# Finding the strain along [001] under uniaxial stress that gives TaSiSnC (Pmm2) a chosen mean nearest-neighbour distance

The question is at which strain along [001] under uniaxial stress the mean nearest-neighbour distance of TaSiSnC (Pmm2) reaches 2.1456 Å, within 0.0007 Å. Calculations with PBE in CP2K 2026.2 are used to answer it. Runs can be carried out at -1.5, -1, -0.5 and 0 %, and at no other setting.

At 0 %, the first calculation gives 2.1475 Å.

The value so far is too high. It is known that stretching a crystal usually moves its atoms apart. The next run therefore uses −0.5 %, which gives 2.1439 Å. The search ends without a setting inside the tolerance. The target of 2.1456 Å falls between the results for the adjacent settings −0.5 % and 0 %. The better of these is −0.5 %, which gives 2.1439 Å. Interpolating linearly between them gives roughly −0.26 %.